# The elastic constant C12 as a criterion for choosing among crystals that contain vanadium

We seek, among 10 crystals that contain vanadium, a crystal whose elastic constant C12 is 134.82 GPa, to within 8.00 GPa. Candidates are calculated one after another with SevenNet-0 in SevenNet 0.13.0.

Previous calculations supply the formation energy for all candidates. They are listed below.

```
candidate  structure  formation energy (eV/atom)
V6GeSn          Pm-3                      -0.195
TaNbVN3          P-6                      -0.858
TaVC            P3m1                      -0.516
HfV3CN3         P4mm                      -1.042
ZrVCN           P3m1                      -0.659
V4AlSe8        F-43m                      -0.787
V6CN2          P-31m                      -0.847
VCr2Sn       Heusler                       0.101
VSi        rock salt                      -0.031
HfVWC2           R3m                      -0.475
```

Among crystals that contain vanadium, a higher formation energy has in earlier results mostly gone together with a lower elastic constant C12. The search draws on this tendency.

We begin with ZrVCN, which gives 188.04 GPa.

The value lies above the target. A higher formation energy is called for, and HfVWC2, at -0.475 eV/atom, gives 183.90 GPa.

Since the value is too high, the next candidate should have a higher formation energy. For V6GeSn (-0.195 eV/atom), the result is 134.19 GPa.

This meets the target of 134.82 GPa within the tolerance. The crystal sought has been found after three runs.